Goal: among 12 crystals of space group Pmmm, find one with a transverse speed of sound of 3.38 km/s within 0.10 km/s. Each candidate is calculated in turn with PBEsol using GPAW. The volume per atom of each candidate is known from earlier calculations, as listed below.

```
candidate  volume per atom (Å³)
AlCoCu                   14.222
CsSnI2Cl                 40.634
TiTaW2                   16.076
HfTa3C4                  11.263
TiVGe2                   14.766
TaCoRhRu                 13.489
CsGeI2Cl                 36.157
TaNbW2                   16.459
AlCu2Au                  13.704
ZrTiSi2                  15.815
ZrTa3C4                  11.334
CsPbI2Cl                 42.162
```

Earlier results for crystals of space group Pmmm show that those with a larger volume per atom mostly have a lower transverse speed of sound. This guides the choice.

The first candidate is TiTaW2, and its transverse speed of sound comes out as 2.12 km/s. With the value too low, HfTa3C4 is tried next for its smaller volume per atom of 11.263 Å³. Result: 4.00 km/s. Linear estimate: a volume per atom near 12.850 Å³. The closest remaining candidate is TaCoRhRu at 13.489 Å³, which yields 3.31 km/s. This is the crystal that was looked for. It meets 3.38 km/s, and the search needed three runs.